Which biaxial strain in the (001) plane gives Zr2Ta3C5 (C2/m) a density of 10.67 g/cm³ within 0.02 g/cm³? Runs with MACE-MPA-0 in MACE answer this. Only the settings 0, +0.75, +1.5 and +2.25 % are available for runs.

At 0 % the value is 11.00 g/cm³. Current value: too high. Because stretching a crystal usually lowers its density, the search moves to +0.75 % and obtains 10.89 g/cm³.

The last two runs, joined by a straight line, put the target near +2.25 %. At +2.25 %, the closest setting available: 10.66 g/cm³. That matches 10.67 g/cm³ within tolerance, and the search stops here, after three runs.

Below are all runs, in the order they were made.

```
strain (%)  density (g/cm³)
0                     11.00
0.75                  10.89
2.25                  10.66
```